### A search among crystals that contain magnesium for a target band gap

This section searches 11 crystals that contain magnesium for one whose band gap equals 1.65 eV, allowing a deviation of 0.20 eV. Each candidate is calculated separately in VASP with r2SCAN. Values of the mean nearest-neighbour distance, obtained in earlier calculations, are available for all candidates and are given below.

```
candidate,structure,mean nearest-neighbour distance (Å)
MgZn2CdTe4,P-4m2,2.70
MgZnTe2,P-4m2,2.70
MgAuSb,half-Heusler,2.80
Mg5Te3Se2,R3m,2.66
Ca2MgO3,P-3m1,2.29
MgGe2SnO7,C2,1.80
MgSc2N2F2,F-43m,2.05
MgGeSnS3,P3m1,2.70
Mg4ZnO5,C2/m,2.10
Mg5Zn2O7,Immm,2.10
MgCr4CoO8,F-43m,1.98
```

The choice of candidates draws on earlier results for crystals that contain magnesium, which indicate that a larger mean nearest-neighbour distance mostly goes together with a smaller band gap.

Starting with Ca2MgO3, the calculated band gap is 4.56 eV. To lower the result, a candidate with a larger mean nearest-neighbour distance is selected, namely MgAuSb (2.80 Å). It yields 0.00 eV. A linear estimate from the last two results puts the target near a mean nearest-neighbour distance of 2.62 Å. The closest remaining candidate is Mg5Te3Se2 (2.66 Å), which yields 2.42 eV. This value is too high, so a crystal with a larger mean nearest-neighbour distance is considered next: MgZn2CdTe4, whose mean nearest-neighbour distance is 2.70 Å. It gives 1.71 eV. The deviation from the target lies within the tolerance. This crystal is accordingly the one sought, found after four runs.